The question is at which strain along [100] under uniaxial stress the minimum direct gap of SiO2 (C222_1) reaches 5.527 eV, within 0.005 eV. Calculations with PBE+D2 in ABINIT answer it. The calculations used structures relaxed earlier with PBE. No runs can be made at settings other than -2.4, -1.2, 0, +1.2 and +2.4 %.

The first setting is +2.4 %. It yields 5.459 eV.

The first run used a setting at one end of the range. Its result was too low. Only settings on one side now remain. The next run uses 0 %. It gives 5.524 eV.

The condition is fulfilled. No further runs are needed.